## Matching a wanted electron affinity within a set of films that contain tellurium

Here we search 9 films that contain tellurium for an electron affinity of 4.01 eV, allowing 0.03 eV. The calculations use HSE06@PBE in GPAW and treat one candidate at a time. Before these calculations, the structures were relaxed with a different method, PBEsol.

The following table gives the band gap for each candidate, as obtained in earlier calculations.

```
candidate,crystal structure,film,band gap (eV)
Zn5Te2Se3(100),Imm2,4.1 Å,3.32
Bi3SbTe3S3(010),Cm,4.2 Å,2.40
Te8Se(100),C2,3.7 Å,1.63
SnPb2TeSe2(010),Imm2,12.4 Å,0.96
Ge2TeS(11-20),R3m,6.0 Å,1.02
Zn5Si5Te2C5S3(11-20),–,"8 Å, Te at the surface",1.46
ZnTe(110),zinc blende,19.3 Å,2.45
Mg3Te2Se(110),–,"12 Å, Se at the surface",1.32
Ge2SnTe2Se(010),Cm,10.4 Å,0.69
```

Earlier results for films that contain tellurium show that those with a larger band gap mostly have a smaller electron affinity. We use this to guide the choice of candidates.

We start the search with SnPb2TeSe2(010) and obtain 3.42 eV. Since the value is too low, the next candidate should have a smaller band gap. We take Ge2SnTe2Se(010), with 0.69 eV, which gives 4.01 eV. Since this falls within the tolerance, this crystal is the answer, found after two runs.